Results of the elastic constant C12 search over crystals that contain indium

Among 11 crystals that contain indium, I looked for one with an elastic constant C12 of 91.44 GPa, within 5.00 GPa, calculating one at a time with SevenNet-0 in SevenNet. From calculations done before, the volume per atom of each candidate is as follows:

| candidate | structure | volume per atom (Å³) |
|---|---|---|
| Ga3InSb2P2 | R3m | 26.668 |
| InFeO3 | cubic perovskite | 11.390 |
| AlIn2Bi3 | P3m1 | 38.144 |
| Al2Ga3InSb6 | P3m1 | 31.197 |
| In4NiAg | I422 | 21.211 |
| InCu4Pd | F-43m | 13.935 |
| Y2GaInO6 | P-6m2 | 13.744 |
| InAg2Au | P4/mmm | 18.934 |
| AlGaIn2O6 | P-6m2 | 11.619 |
| Sc2Al3In2N7 | R3m | 10.623 |
| Zn2In2O5 | P6_3/mmc | 13.480 |

To choose, I relied on what earlier results show for crystals that contain indium: where the volume per atom is larger, the elastic constant C12 is mostly lower. I started with InFeO3, which gave 106.71 GPa. That is too high, so the next candidate needed a larger volume per atom: InCu4Pd, with 13.935 Å³. It gave 117.21 GPa. The result for InCu4Pd moved away from the target, against the rule of thumb, so the volume per atom is clearly not all that counts. Since the result was too high, I moved to a crystal with a larger volume per atom, InAg2Au (18.934 Å³), and got 88.69 GPa. This one fits, and the search ended after three runs.